## Pressure and the lattice parameter b of Co2NiRuSi8 (Cm)

Calculations with PET-OMAD-S in UPET are used to locate the pressure at which the lattice parameter b of Co2NiRuSi8 (Cm) equals 3.755 Å to within 0.006 Å. Runs are available only at 0, 4, 8 and 12 GPa.

The first run, at 0 GPa, gives 3.766 Å. The result so far is too high. Since pressure usually shortens the lattice parameters, the next run uses 8 GPa, which gives 3.710 Å. With the target bracketed by 0 GPa and 8 GPa, the setting 4 GPa between them comes next. It yields 3.736 Å. The target of 3.755 Å lies between the results for the neighbouring settings 0 GPa and 4 GPa, but neither is within the tolerance. The closest is 0 GPa, with 3.766 Å. A straight line between the two results reaches the target at about 1.5 GPa.